The search covers 9 crystals that contain selenium and looks for a band gap of 0.39 eV ± 0.03 eV. Each candidate gets its own r2SCAN+D3(BJ) calculation in VASP 6.6.1. The mean nearest-neighbour distance of each candidate is known from earlier calculations and appears below.

| candidate | structure | mean nearest-neighbour distance (Å) |
|---|---|---|
| Ga4TeSeS2 | P3m1 | 2.43 |
| GaSbTe2Se | R3m | 2.83 |
| ScSb3Te2Se4 | Cm | 2.80 |
| BiSbTe2Se | Pm | 2.92 |
| In4Se3S | C2/m | 2.60 |
| HfPtSe4 | P2/m | 2.56 |
| Ga3Tl3TeSe5 | Cm | 2.51 |
| CuSbP2Se6 | C2 | 2.29 |
| Al6Te2Se3S | Cm | 2.45 |

In crystals that contain selenium, a larger mean nearest-neighbour distance usually comes with a smaller band gap, according to earlier results. The search relies on this.

The first calculation treats Al6Te2Se3S and yields 1.46 eV.

The value is too high. Next comes BiSbTe2Se, with a larger mean nearest-neighbour distance of 2.92 Å, and it gives 0.39 eV.

This crystal meets the target of 0.39 eV. The search ends after two runs.